Finding the strain along [100] under uniaxial stress that gives TaW2Si4Ge2 (Cm) a chosen uniaxial stress

At which strain along [100] under uniaxial stress does the uniaxial stress of TaW2Si4Ge2 (Cm) come to 6.756 GPa, within 0.800 GPa? The following runs with PBEsol in VASP settle this. Only the settings -2, -1, +1 and +2 % can be used for runs.

The search begins with a run at -2 %, which gives -9.664 GPa. The next run uses -1 %. It was chosen because the value so far is too low and because more stretching needs more tensile stress. The result is -4.641 GPa. From a straight line through the last two points, the target should lie near +1.3 %. The nearest setting we can use is +1 %, and it gives 4.285 GPa. Drawing a straight line through the last two results, we expect the target near +1.6 %. We run the closest available setting, +2 %, and get 8.224 GPa. At this point the search has run out of settings to try. The results for +1 % and +2 %, which sit next to each other, lie on either side of 6.756 GPa, but both fall outside the tolerance. We report +2 % as the closest, with 8.224 GPa, and note that linear interpolation would place the target near +1.6 %.